For Ge (diamond), the pressure is sought at which the volume per atom comes to 22.15 Å³, with a tolerance of 0.20 Å³. Each run is a PBE calculation in the unnamed plane-wave code. Calculations are available only at -2, -1, 0, 0.3, 0.7, 1.5, 3, 5, 7.5 and 10 GPa.

The initial run is made at 0 GPa and gives 23.91 Å³. It is known that pressure lowers the volume per atom. Given a result that is too high, the search continued with 0.3 GPa, which gave 23.79 Å³. A straight line through the previous two results crosses the target at about 4.40 GPa. Taking the nearest available setting, 5 GPa, yields 22.25 Å³. The value falls within the tolerance, which ends the search after three runs.